Which of 14 crystals that contain calcium has an elastic constant C11 of 209 GPa, within 6 GPa? The elastic constant C11 is calculated for one candidate at a time, with WC in SIESTA.

Earlier calculations give the mean nearest-neighbour distance for each candidate, as shown below.

```
candidate  structure  mean nearest-neighbour distance (Å)
CaCdPF        P4/nmm                               2.5155
Ba2CaB2O6       R-3m                               1.7318
Ca3AsN         Pm-3m                               2.5505
CaGaCuP2       I-4m2                               2.5748
CaFeO2        P4/mmm                               2.0487
SrCaPCl       P4/mmm                               2.8581
CaMg2Sb2       P-3m1                               2.9348
CaMg2As2       P-3m1                               2.7361
CaPbF4          R-3m                               2.3790
SrCaPBr       P4/mmm                               2.9326
BaCa2PbS      P4/mmm                               2.9523
CaLiSb        P4/nmm                               2.9458
CaTl       CsCl type                               3.3296
BaCa2PbSe     P4/mmm                               3.0305
```

In earlier results for crystals that contain calcium, the mean nearest-neighbour distance and the elastic constant C11 mostly move in opposite directions: a larger mean nearest-neighbour distance goes with a lower elastic constant C11. This is used to select the next candidate.

1. The first candidate is CaMg2As2, and its elastic constant C11 comes out as 107 GPa.
2. The result falls short of the target. The next candidate therefore has a smaller mean nearest-neighbour distance: CaFeO2 (2.0487 Å), which gives 296 GPa.
3. From the last two results, a linear estimate places the target near a mean nearest-neighbour distance of 2.3651 Å. CaPbF4, with 2.3790 Å, is the nearest candidate left and gives 115 GPa.

After three runs, the search ends without a match. The results so far, together with the rule that guided the search, place the wanted crystal at a mean nearest-neighbour distance between 2.0487 Å and 2.3790 Å, yet none of the remaining candidates falls within that interval. The closest result was obtained for CaFeO2, at 296 GPa.